This section searches for the biaxial strain in the (001) plane that brings the maximum zone-centre phonon frequency without LO shift of CdS (rock salt) to 167.41 cm⁻¹, to within 4.00 cm⁻¹, using r2SCAN calculations in VASP. Runs are possible at 0, +1.5, +3 and +4.5 %, and not at any setting in between.

The result of the first run, at 0 %, is 140.35 cm⁻¹. The first run used a setting at one end of the available range, and its result was too low. Only settings on one side of it remain, so the next run uses +1.5 %, which gives 166.70 cm⁻¹. This is close enough to the target to fall within the tolerance, and the search finishes with two runs.